To find out which pressure brought the maximum zone-centre phonon frequency without LO shift of SrHfO3 (R3m) to 637.9 cm⁻¹ (within 7.0 cm⁻¹), I did a series of calculations in Quantum ESPRESSO 7.5 with PBEsol. I was limited to runs at 0, 5, 10 and 20 GPa, so no intermediate settings were tried.

Starting at 20 GPa, I got 735.4 cm⁻¹. The result from the first run, made at an end setting, was too high. Because no setting existed past that end, the search could only continue in one direction, and 10 GPa gave 672.1 cm⁻¹.

The last two runs, joined by a straight line, pointed to about 4.6 GPa. The closest setting I could use was 5 GPa, and it gave 636.9 cm⁻¹. The result was within the tolerance, which ended the search after three runs.